## Tuning Ba2ZrTiO6 (P4/mmm) to a chosen band gap by varying the strain along [110] under uniaxial stress

The question here is at which strain along [110] under uniaxial stress the band gap of Ba2ZrTiO6 (P4/mmm) reaches 2.12 eV, within 0.01 eV. We answer it with PBEsol calculations in VASP 6.6.1. Runs can be done at 0, +1, +2 and +3 %, but not at any setting in between or beyond.

A first calculation at 0 % yields 2.21 eV.

Starting at one end of the range gave a value above what we want. From here the search can only go one way, so we try +2 %. The result is 2.12 eV.

That meets the target of 2.12 eV. The search is complete after two runs.